The question is which of 13 crystals of four elements has a formation energy of -2.1430 eV/atom. A tolerance of 0.0900 eV/atom is allowed. Each candidate is calculated one at a time with LDA in CP2K.

The volume per atom of every candidate is known from earlier calculations. It is shown below.

```
candidate    structure  volume per atom (Å³)
AlGaIn2P4         Pmm2                  22.2
ScGaIn2O6           R3                  11.4
Ga7InTe3Se5       P3m1                  26.4
In5As2P2N          R3m                  23.9
ZnSi2GeN4          I-4                  10.9
Ga3BiAsP          Imm2                  23.8
RbTi2PC           P4mm                  21.9
Na3SeO4F        I4/mcm                  12.1
CuSbBr2F2         P4mm                  18.7
AlGaPN           I-4m2                  12.6
Ge3TeSeS            Cm                  22.2
ZrTiPb2O6         P4mm                  13.0
AlGa2SbN2         P3m1                  15.5
```

The choice rests on earlier results for crystals of four elements. There, a larger volume per atom mostly comes with a higher formation energy.

The first calculation is for In5As2P2N. It yields -0.0789 eV/atom.

The result lies above the target. So we move to a smaller volume per atom. ScGaIn2O6, with 11.4 Å³, gives -2.3832 eV/atom.

A straight line through the last two results puts the target at a volume per atom of about 12.7 Å³. Among those left, AlGaPN comes nearest, at 12.6 Å³. It gives -0.0939 eV/atom.

Too high. The next candidate needs a smaller volume per atom. We take Na3SeO4F, at 12.1 Å³. The result is -1.7074 eV/atom.

Result: no crystal found. According to the rule that guided the search, the volume per atom should fall between 11.4 Å³ and 12.1 Å³. The untried candidates all lie outside this range. The nearest value came from ScGaIn2O6, with -2.3832 eV/atom. In total, four runs were made.